Which of 8 crystals of space group R-3m has a volume per atom of 12.524 Å³, within 0.800 Å³? The volume per atom is calculated for one candidate at a time with PET-OMAD-S in UPET.

For each candidate the mean atomic mass is known beforehand:

| candidate | mean atomic mass (u) |
|---|---|
| CsYSe2 | 94.9 |
| AlInO2 | 43.4 |
| CsYTe2 | 119.3 |
| NaScSe2 | 56.5 |
| Li | 6.9 |
| V3Al3N8 | 24.7 |
| CsYS2 | 71.5 |
| ZrTiN2 | 41.8 |

Earlier results for crystals of space group R-3m show that those with a higher mean atomic mass mostly have a larger volume per atom, which guides the choice of candidates.

Calculation begins with CsYTe2, whose volume per atom is 37.700 Å³.

To lower the result, AlInO2, with a lower mean atomic mass of 43.4 u, is calculated next: 11.691 Å³.

Too low, so the search turns to a higher mean atomic mass, choosing NaScSe2 (56.5 u), which gives 22.459 Å³.

No untried candidate has a mean atomic mass between 43.4 u and 56.5 u, the interval in which the sought crystal is expected to lie according to the results so far and the rule guiding the search. The search therefore closed with AlInO2 as the closest case, at 11.691 Å³.